Biaxial strain in its plane as a control on the mean nearest-neighbour distance of MoTe2 (single layer)

Using PET-OMat-S in UPET, we look for the biaxial strain in its plane that brings the mean nearest-neighbour distance of MoTe2 (single layer) to 2.725 Å, allowing a tolerance of 0.002 Å. No settings other than -2.4, -1.2, 0, +1.2 and +2.4 % were considered in the runs.

Starting at +1.2 %, the result is 2.743 Å. The current value is too high, and the physics offers a clear guide here: stretching a crystal usually moves its atoms apart. Following this, the search turns to 0 %, where the value is 2.734 Å. From a linear estimate based on the last two runs, the target should lie near -1.2 %. A run at the nearest available setting, -1.2 %, gives 2.726 Å. This meets the target of 2.725 Å within the tolerance, which concludes the search after three runs.